The goal is to find the pressure at which the lattice parameter a of ZnO (wurtzite) comes to 3.1410 Å, give or take 0.0020 Å. The tool for this is LDA, run in GPAW 26.7.0. Runs were possible at a fixed set of values, namely 0, 2, 4, 6 and 8 GPa.

The search begins at 0 GPa, which gives 3.1768 Å. The result is too high. Basic physics says that pressure usually shortens the lattice parameters. This makes 4 GPa the sensible next setting. It returns 3.1520 Å. By a linear estimate, the target lies near 5.8 GPa. The next run uses the closest setting, 6 GPa. It returns 3.1404 Å. The value falls within the tolerance. With three runs, the search is complete.